For ZnCoO2 (P3m1) we ask which biaxial strain in the (0001) plane gives a mean nearest-neighbour distance of 1.959 Å within 0.001 Å. The answer comes from a series of PBEsol calculations carried out in VASP 6.6.1. Keep in mind that runs are possible only at -2.4, -1.2, 0, +1.2 and +2.4 %.

The first run, at 0 %, gives 1.948 Å.

The current value is too low, and since stretching a crystal usually moves its atoms apart, we choose +2.4 % for the next run. It yields 1.959 Å. Since this lies within the tolerance, we stop here.